Calculations with PET-OMat-S, run in UPET, are made one candidate at a time to find which of 11 crystals of space group I4/mmm that contain phosphorus reaches an elastic constant C13 of 26 GPa, within 2 GPa. Earlier calculations give the mean nearest-neighbour distance for every candidate, as shown in the table.

```
candidate  mean nearest-neighbour distance (Å)
CsHf2P2                                 2.8719
CsV2P2                                  2.6466
Ca2ZnP2                                 2.4803
CsZr2P2                                 2.8986
CsRe2P2                                 2.6833
Li2P2C                                  2.0305
Ca4P2O                                  2.5360
CsTi2P2                                 2.7450
SrVP2                                   2.6457
YNi2P2C                                 2.0359
Zr2TaP3                                 2.5738
```

Within crystals of space group I4/mmm that contain phosphorus, those with a larger mean nearest-neighbour distance have mostly shown a lower elastic constant C13 in earlier results, and this guides the search.

We start with Ca4P2O, which gives 31 GPa. Too high. A larger mean nearest-neighbour distance should help, so Zr2TaP3 (2.5738 Å) comes next and yields 50 GPa. Against expectation, Zr2TaP3 gives a value further from the target, so the mean nearest-neighbour distance is only part of the picture. The search continues. To bring the value down, the search moves to a larger mean nearest-neighbour distance. With 2.7450 Å, CsTi2P2 is chosen, and it gives 8 GPa. Next comes CsRe2P2, whose mean nearest-neighbour distance of 2.6833 Å is closest to the linear estimate of 2.6716 Å. Its result is 26 GPa. This is the crystal that was sought, and no further candidates need to be checked.